The question addressed was at what pressure the volume per atom of SnO (Cmc2_1) would be 16.78 Å³, with a tolerance of 0.10 Å³. It was answered by a series of rev-vdW-DF2 calculations in VASP. No settings other than 0, 2, 4 and 6 GPa could be used for the runs.

The first run, at 0 GPa, gave 17.97 Å³.

The current value was too high, and because pressure lowers the volume per atom, the search turned to the side this implied. At 2 GPa the result was 16.78 Å³.

This value satisfied the tolerance set for the target, and the search finished after two runs in total.